Tuning the density of Zn2Cu4GeSnSe8 (C2) by pressure

This entry seeks the pressure at which Zn2Cu4GeSnSe8 (C2) has a density of 5.707 g/cm³. A deviation of 0.006 g/cm³ is accepted. The runs use r2SCAN in VASP 6.6.1. Runs are available only at the following settings: 0, 0.5, 1 and 1.5 GPa.

Run one is at 0 GPa. It gives 5.582 g/cm³. The value so far is too low. It is known that pressure raises the density. The next setting is chosen on the side this points to. That setting is 0.5 GPa. It gives 5.625 g/cm³. By a linear estimate, the target lies near 1.45 GPa. The next run uses 1.5 GPa, which is nearest. It gives 5.705 g/cm³. This is close enough to the target. No further runs are needed.